This example searches 12 crystals of three elements for a minimum direct gap of 1.8 eV, within 0.2 eV. Using the unnamed code with HISS, we calculate the candidates one by one. Before these calculations, the structures had been relaxed with another method, HSE06.

We start from the mean atomic mass, which is known for all candidates. It is listed here:

| candidate | mean atomic mass (u) |
|---|---|
| Pb5Te3Se2 (R-3m) | 157.67 |
| SrGeF6 (Fm-3m) | 34.28 |
| Ca2Ge3O8 (C2/m) | 32.77 |
| Bi2SO2 (Pnnm) | 96.40 |
| Ba2HfSe4 (I4/mmm) | 109.86 |
| GaBiO3 (Pcca) | 65.34 |
| SrB2C2 (I4/mcm) | 26.65 |
| MgZrO3 (Imma) | 32.71 |
| NbBiO4 (I4_1/a) | 60.98 |
| CaWO4 (I4_1/a) | 47.99 |
| Ba3MoO6 (C2/m) | 60.39 |
| Ag3AsS4 (Pmn2_1) | 65.85 |

In earlier results for crystals of three elements, the mean atomic mass and the minimum direct gap have mostly moved in opposite directions, so that a higher mean atomic mass usually means a smaller minimum direct gap. We follow this pattern when choosing the next candidate. The search starts with MgZrO3, which gives 5.7 eV. Too high. Bi2SO2, with a higher mean atomic mass of 96.40 u, comes next. It yields 2.5 eV. A linear estimate from the two most recent results suggests a mean atomic mass of roughly 110.33 u. The closest candidate left is Ba2HfSe4, at 109.86 u, which yields 1.7 eV. With this result the search ends: this crystal is the one that was looked for.